Calculations with PET-OMAD-S in UPET were used to find the share of Li replaced by La at which LiAg (CsCl type) attains a mean nearest-neighbour distance of 3.1249 Å, within 0.0300 Å. No settings other than 0, 25, 50, 75 and 100 % can be used in the calculations.

Initially, a value of 3.1902 Å was obtained at 75 %.

The result exceeds the target. Since one run cannot indicate the direction, a further run was made at 100 %, which yielded 3.2613 Å.

A straight line through the last two runs reaches the target at about 52 %. The nearest available setting, 50 %, gave 3.1056 Å.

The target is thus reached at 50 %, with 3.1056 Å.